## Searching among crystals of four elements for a target Debye temperature

We have 13 crystals of four elements and want one with a Debye temperature of 311.95 K, give or take 20.00 K. The Debye temperature is calculated with PBEsol, using the unnamed plane-wave code, for one crystal at a time. The following table gives the volume per atom for each candidate, as obtained in earlier calculations.

| candidate | structure | volume per atom (Å³) |
|---|---|---|
| Sc4AlInN6 | Cmmm | 11.001 |
| CuAuPd4Sn2 | Pmmm | 15.834 |
| Ba2TiSnO6 | Fm-3m | 13.232 |
| BaSrTi2O6 | R3m | 12.249 |
| Ba2CeRuO6 | Fm-3m | 14.637 |
| Zn2Sn2Sb3P | C2 | 28.559 |
| Lu2ScAlO6 | C2/m | 10.982 |
| NbMo3CN3 | P3m1 | 10.107 |
| Al6SbAsP4 | C222 | 22.119 |
| TiMo3CN3 | P3m1 | 9.812 |
| In6SbAsP4 | C222 | 27.236 |
| GaIn2AsP2 | Cm | 24.360 |
| SiGe2Sn3N8 | Cm | 11.302 |

We can use what is known about crystals of four elements. In earlier results, those with a larger volume per atom mostly had a lower Debye temperature, and we choose the next candidate accordingly.

1. For Zn2Sn2Sb3P, our first candidate, the calculation gives 237.97 K.
2. That is too low, so we turn to a crystal with a smaller volume per atom: In6SbAsP4, with 27.236 Å³. It gives 257.37 K.
3. A straight line through the last two results puts the target at a volume per atom of about 23.514 Å³. Of the candidates left, GaIn2AsP2 comes nearest, with 24.360 Å³, and it gives 304.66 K.

This crystal is the one we were looking for, since its result lies within the tolerance of the target.